## Finding the strain along [0001] under uniaxial stress at which ZrSiC2 (R3m) reaches a set maximum zone-centre phonon frequency without LO shift

Problem: at which strain along [0001] under uniaxial stress does the maximum zone-centre phonon frequency without LO shift of ZrSiC2 (R3m) reach 749.79 cm⁻¹, within 2.00 cm⁻¹? Calculations with PBEsol in the unnamed plane-wave code answer this. Only the following settings are available: 0, +0.75, +1.5 and +2.25 %.

To begin, 0 % is tried, giving 763.46 cm⁻¹. Result of the first run: too high, at an extreme setting. That leaves the settings on one side only. Next: +0.75 %, which gives 753.66 cm⁻¹. Since the last step helped but fell short, +1.5 % comes next. It gives 743.54 cm⁻¹. Final answer: none of the settings works. The results for +0.75 % and +1.5 %, two neighbouring settings, bracket the target of 749.79 cm⁻¹, but both lie outside the tolerance. The best is +0.75 %, with 753.66 cm⁻¹. Linear interpolation reaches the target at roughly +1.04 %.